I looked for the share of S replaced by Te that brings the transverse speed of sound of Li2S (antifluorite) to 2.427 km/s, within 0.060 km/s, using PBEsol in Quantum ESPRESSO. Runs are limited to 0, 25, 75 and 100 %, and no other settings are available.

The first setting tried is 0 %, which gives 4.465 km/s. That first value was too high, and because it came from the setting at the edge of the range, there's just one direction left to try. 25 % came next and gave 3.502 km/s. A straight-line fit to the last two runs points to about 53 %. The nearest setting is 75 %, with a result of 2.600 km/s. Still not there, though the change went the right way. The next run, at 100 %, gives 2.317 km/s. No setting hits the target here. 75 % and 100 % are neighbours, and 2.427 km/s lies between their results, but neither lands within the tolerance. The closest is 100 %, with 2.317 km/s. A straight line between the two results reaches 2.427 km/s at about 90 %.